Goal: a mean nearest-neighbour distance of 2.5873 Å for VW2Si3Ge3 (Cm), within 0.0050 Å, by adjusting the biaxial strain in the (001) plane. All runs use PET-MAD-S 1.6 in UPET. Calculations can be run at -4.5, -3, -1.5 and 0 %, but not at values in between or beyond these.

My first run is at −4.5 % and gives 2.4960 Å. The value so far is too low. Since stretching a crystal usually moves its atoms apart, I moved to −3 %, which gave 2.5313 Å.

A straight line through the last two runs reaches the target at about −0.6 %. The nearest available setting is 0 %, which gives 2.5880 Å. That is within the tolerance, so the search stops here.